Finding the pressure at which Ga8SeS7 (P3m1) reaches a chosen density

Problem: at which pressure does the density of Ga8SeS7 (P3m1) reach 4.312 g/cm³, within 0.010 g/cm³? We answer this with PBE+D3(BJ) calculations in VASP. Calculations are available only at the following settings: 0, 0.5, 1 and 2 GPa.

We begin at 0 GPa and obtain 4.092 g/cm³. Physics tells us that pressure raises the density. With the current value too low, the search moves to 1 GPa, which gives 4.211 g/cm³.

A straight line through the last two runs reaches the target at about 1.85 GPa. The nearest available setting is 2 GPa, which gives 4.307 g/cm³. With this result inside the tolerance, the search ends after three runs.